# Dependence of the mean nearest-neighbour distance of ZrHfN2 (P-6m2) on the thickness of a film with (11-20) faces and search for a target value

Runs at different values of the thickness of a film with (11-20) faces were performed with SevenNet-l3i5 in SevenNet in order to bring the mean nearest-neighbour distance of ZrHfN2 (P-6m2) to 2.187 Å, within 0.002 Å. Only the settings 4.8, 6.3, 7.9 and 9.5 Å could be sampled in the runs.

The first calculation, at 4.8 Å, gives 2.137 Å. A value that was too low was obtained at the extreme setting used first, so that only one side of the range was left to be searched. The calculation with 6.3 Å gave 2.146 Å.

The previous step went in the right direction but not far enough. The next calculation is therefore performed further on, at 9.5 Å, and gives 2.187 Å. The result therefore agrees with the target of 2.187 Å within the tolerance, so no further runs were made. In total, three runs were required.